# The pressure needed for a given density of Mg3Zn2Cd3S8 (C2/m)

For Mg3Zn2Cd3S8 (C2/m), the task is to find the pressure at which the density comes to 4.732 g/cm³, give or take 0.020 g/cm³. The runs were done with PBE in VASP 6.6.1. One thing to be aware of is that the setting cannot be varied freely. Runs are possible at 0, 1.5, 3, 4.5 and 6 GPa and at no other values.

The first run, at 0 GPa, gives 4.431 g/cm³. The current result is too low, and pressure raises the density. Putting those two together, the next setting to try was 3 GPa. It gave 4.596 g/cm³. The last two points, joined by a straight line, hit the target at about 5.5 GPa. The nearest setting to that is 6 GPa, which comes out at 4.742 g/cm³. Since this is within the tolerance, the search is finished, with three runs in total.